The task is to find the share of Cd replaced by Zn at which CdO (rock salt) has a Poisson's ratio of 0.3471. A deviation of 0.0007 is allowed. Each run is a calculation with PBEsol, done in the unnamed code. Only the following settings can be computed: 0, 25, 50, 75 and 100 %.

The first run is at 0 %. It gives 0.3499. Since the first run sits at the end of the range and gives a value that is too high, only one direction is open. We try 25 %. This gives 0.3493. The last step went the right way, but not far enough. So the next run is at 50 %, further on. It gives 0.3485. Fit a straight line to the last two points. The target falls at about 94 %. So the next run is at 100 %. It gives 0.3356. Now the target is bracketed by 50 % and 100 %. A run at 75 % gives 0.3450. No setting meets the tolerance. The target 0.3471 falls between the results for 50 % and 75 %, which are neighbouring settings. The closer of the two is 50 %. It gives 0.3485. A linear estimate puts the target at about 60 %.